## Finding the biaxial strain in the (010) plane that gives CoNi7Si4Ge4 (Pm) the wanted strain normal to the plane

The goal is a strain normal to the plane of -3.134 % for CoNi7Si4Ge4 (Pm), within 0.300 %. We change the biaxial strain in the (010) plane and calculate the strain normal to the plane with r2SCAN, using VASP. Pick the setting from this list: -2, -1, +1 and +2 %. Other values cannot be run.

We start at -1 %. The result is 1.270 %. The value so far is too high. Since a crystal that is stretched in a plane usually gets thinner across it, we move to +1 %. It gives -1.595 %. A straight line through the last two points crosses the target near +2.1 %. The closest setting we can run is +2 %. It gives -3.238 %. The result is within the tolerance. The search is done.